### Searching crystals of four elements for a target volume per atom

The question here is which of 13 crystals of four elements has a volume per atom of 12.989 Å³, to within 0.600 Å³. We calculate the volume per atom for one candidate at a time with PET-OMAD-S in UPET. The mean atomic mass of all candidates is already available, as shown in the following table.

```
candidate	structure	mean atomic mass (u)
GaInSbP	I-4m2	84
AlCdAsSe	R3m	73
AlGa2In3N6	P3m1	50
Ti4IrW3Si8	Pm	72
InCuAgSn	Pm	101
Y3Sc2InSb6	P3m1	100
Pb4TeSe2S	P3m1	143
ScAl2BSb4	P3m1	75
Al4GaIn3As8	Amm2	70
LiHf2BiO6	P4/mmm	67
ZrCu2WO6	R-3	50
BaSrTi2O6	Fm-3m	42
SrHf2SnO6	P4/mmm	66
```

Earlier results for crystals of four elements show that those with a higher mean atomic mass mostly have a larger volume per atom, which guides the choice.

A first calculation, for Al4GaIn3As8, yields a volume per atom of 24.737 Å³. Too high, then, so we look for a lower mean atomic mass and pick AlGa2In3N6 (50 u). The result is 13.266 Å³. That matches the target of 12.989 Å³, and the search stops after two runs.